Which of 12 crystals that contain copper has a density of 6.69 g/cm³, to within 0.10 g/cm³? The density is obtained candidate by candidate from PBE+D3(BJ) calculations in CP2K.

The table below lists the candidates together with their known mean atomic mass.

| candidate | structure | mean atomic mass (u) |
|---|---|---|
| SrCuBiSe3 | Cmcm | 99.51 |
| Cu2ZnSnSe4 | I-42m | 78.38 |
| ZnAlCuP2 | Pmmm | 43.57 |
| InCu6Sn | P4/mmm | 76.85 |
| GaCuS2 | I-42d | 49.35 |
| CaCuSnO4 | I4mm | 40.90 |
| ZnAlCuSb2 | Pmmm | 79.89 |
| La2CuO4 | I4/mmm | 57.91 |
| CuCl | CsCl type | 49.50 |
| GaCuCl4 | P2/m | 45.84 |
| GaCuI4 | P2/m | 106.81 |
| SrCuBiS3 | Cmcm | 76.05 |

For crystals that contain copper, previous results show a higher density in most cases where the mean atomic mass is higher. This relation directs the search.

1. For the first candidate, SrCuBiS3, the calculation gives 5.73 g/cm³.
2. A result below the target calls for a crystal with a higher mean atomic mass. The next candidate, SrCuBiSe3 (99.51 u), gives 6.71 g/cm³.

This crystal thus meets the target of 6.69 g/cm³ within the tolerance and ends the search after two runs.